Tuning the mean nearest-neighbour distance of Tc (hcp) by pressure

For Tc (hcp), the question was at which pressure its mean nearest-neighbour distance would equal 2.6704 Å, to within 0.0020 Å. Runs with PBEsol in VASP 6.6.1 were made to answer it. Runs could be performed only at 0, 5, 10 and 20 GPa.

A first run was made at 0 GPa and gave 2.6838 Å.

The result up to this point had been too high. As pressure usually brings the atoms closer together, 5 GPa lay on the side that should correct this, and it gave 2.6708 Å.

Since this fell within the tolerance, the search stopped after two runs.